Among 9 crystals of space group Cmcm, we look for one with a maximum zone-centre phonon frequency without LO shift of 239.3 cm⁻¹ within 20.0 cm⁻¹. LDA calculations in CP2K handle one candidate after the other. Earlier calculations supply these values of the volume per atom for the candidates:

| candidate | volume per atom (Å³) |
|---|---|
| AlSb | 22.81 |
| AlGa | 17.57 |
| InBr | 29.09 |
| CaGe | 23.53 |
| Si | 21.05 |
| CaSn | 28.43 |
| InI | 33.62 |
| InCl | 26.17 |
| C | 5.99 |

For crystals of space group Cmcm, earlier results link a larger volume per atom to a lower maximum zone-centre phonon frequency without LO shift in most cases, and the choice of the next candidate follows this trend. We start with Si, whose maximum zone-centre phonon frequency without LO shift comes out as 538.6 cm⁻¹. The result exceeds the target. We pick InCl, with a larger volume per atom of 26.17 Å³, and obtain 142.3 cm⁻¹. From a straight line through the last two points, the target lies at a volume per atom near 24.92 Å³. The nearest remaining crystal, CaGe at 23.53 Å³, returns 226.0 cm⁻¹. This crystal reaches the target of 239.3 cm⁻¹ within the tolerance, and the search stops.